**Finding a wanted formation energy among crystals that contain tungsten**

Which of 13 crystals that contain tungsten has a formation energy of -0.740 eV/atom, within 0.080 eV/atom? Each candidate is calculated in turn. The calculations use PBEsol in VASP. The table below shows the volume per atom for each candidate. These values come from earlier calculations.

```
candidate  structure  volume per atom (Å³)
WGe2PbO8        Cmm2                  11.5
TiWTe8          P422                  28.0
Ru3WO8          Pmmm                  10.6
NbWSi2Ge2         Cm                  14.6
NbReW           Cmmm                  15.8
LiTiWO5         Amm2                  11.6
Ni3WSi3Ge         Pm                  12.9
Ti2VWSe8        Cmm2                  21.1
TaAlW5Mo         R3m                  15.7
VW              R-3m                  14.3
WSe3O12          R-3                  10.3
HfWH2O6          R-3                   9.0
WMoO6           P4cc                  13.5
```

Earlier results for crystals that contain tungsten show a trend. Those with a larger volume per atom mostly have a higher formation energy. This guides the choice. The rule applies only to crystals that contain tungsten. First candidate: Ni3WSi3Ge. The calculation gives -0.320 eV/atom. The result is above the target. So a crystal with a smaller volume per atom comes next: WSe3O12, at 10.3 Å³. It yields -0.784 eV/atom. That is the crystal looked for. No further candidates are needed.